This part of the report searches for the biaxial strain in the (110) plane that gives Ge (diamond) a volume per atom of 22.61 Å³, within 0.07 Å³, based on calculations with PBEsol in Quantum ESPRESSO 7.5. Only the settings -3, -2, -1 and 0 % were available for the runs.

A first run was made at −2 % and gave 22.14 Å³. Physics gives a clear hint here: stretching a crystal usually gives it more volume. With the value too low, the next setting to try was 0 %, and it produced 22.80 Å³. The last two runs give a straight line that meets the target at roughly −0.6 %, and the run at the closest available setting, −1 %, gives 22.46 Å³. Neither −1 % nor 0 % meets the tolerance, although the target of 22.61 Å³ lies between their results and the two settings are neighbours. The closest result is 22.46 Å³, from −1 %. Drawing a straight line between both results gives about −0.6 % for the target.